**Tuning the Fermi velocity of AlCuAgPt (Pmmm) by biaxial strain in the (001) plane**

For AlCuAgPt (Pmmm), the biaxial strain in the (001) plane is sought at which the Fermi velocity equals 7.00 ×10⁵ m/s to within 0.02 ×10⁵ m/s. The calculations employ PBE+SOC and were run in FLEUR. All calculations start from structures that had previously been relaxed with PBEsol. Only the settings -1, 0, +1 and +2 % are open to calculation in the present work.

The initial run was made at 0 % and produced 6.82 ×10⁵ m/s. To determine the direction of change, given that the value is too low, a second run was made at +2 %. It produced 6.54 ×10⁵ m/s. A straight line through the last two runs reaches the target at about -1.3 %. The nearest available setting is -1 %, which gave 6.99 ×10⁵ m/s. The result is within the tolerance, so no further runs are required.